Which pressure brings the mean nearest-neighbour distance of Ta3Re7 (P3m1) to 2.7641 Å, within 0.0008 Å, was established by successive SevenNet-0 calculations with SevenNet 0.13.0. Calculations are available only at 0, 2, 4 and 6 GPa, so the search is confined to these settings.

At 2 GPa, the initial run yields 2.7694 Å. Because pressure usually brings the atoms closer together, a result that is too high points to the side of the range where 4 GPa lies, and the run at that setting gave 2.7643 Å. This lies within the tolerance, and the search ended there.